**Finding the share of In replaced by Tl that gives In4CdAs4Se (R3m) a chosen density**

The task is to find the share of In replaced by Tl at which the density of In4CdAs4Se (R3m) reaches 6.274 g/cm³, within 0.080 g/cm³. We answer this with PBE calculations in the unnamed code. Only the settings 0, 25, 50, 75 and 100 % can be used for runs.

The search begins with a run at 0 %, which gives 5.319 g/cm³. The first run used the setting at one end of the available range, and its result was too low. That leaves only the settings on one side, so the workflow moves on to 25 %, which gives 5.724 g/cm³. Fitting a straight line to the last two runs places the target at about 59 %. We take 50 %, the nearest available setting, which yields 6.108 g/cm³. The result moved toward the target without reaching it, so the next run goes further, to 75 %, and gives 6.483 g/cm³. No available setting meets the tolerance. The neighbouring settings 50 % and 75 % bracket the target of 6.274 g/cm³, yet both miss it. Of these, 50 % comes closest with 6.108 g/cm³. Interpolating linearly between their results puts the target at about 61 %.